The strain along [0001] under uniaxial stress is varied until the calculated density of Al3Ga2InN6 (P3m1) comes within 0.005 g/cm³ of 4.961 g/cm³. All runs use PET-OMat-S in UPET. Results may be obtained at -3, -2, -1 and 0 %, but not at intermediate or other settings.

The search begins at 0 %, where the result is 4.895 g/cm³.

At this stage the result was too low. It is known that stretching a crystal usually lowers its density. Accordingly, the search moved to −1 %, where the calculated value was 4.924 g/cm³.

Drawing a straight line through the two latest results gives about −2.3 % for the target. The run is made at −2 %, the nearest available setting, and yields 4.951 g/cm³.

Since the last step moved toward the target without reaching it, the setting is taken further, to −3 %, giving 4.978 g/cm³.

For −2 % the result was 4.951 g/cm³, the closest obtained to the target of 4.961 g/cm³. It nevertheless lies outside the tolerance, as does the result for the other neighbouring setting, and no setting between −3 % and −2 % is available. Linear interpolation between them gives about −2.4 %.